Target: a band gap of 0.337 eV ± 0.009 eV for InTe (P6_3/mmc). The setting varied is biaxial strain in the (0001) plane, and each run is a PBE+D3(BJ) calculation in Quantum ESPRESSO. The available settings are limited to -3.6, -2.4, -1.2 and 0 %.

Starting at 0 %, the value obtained is 0.206 eV.

An undershoot at the very first run, which used the outermost setting, leaves a single direction open. Moving one step in that direction, to −2.4 %, gives 0.331 eV. The value is accepted, being within the tolerance, and the search ends.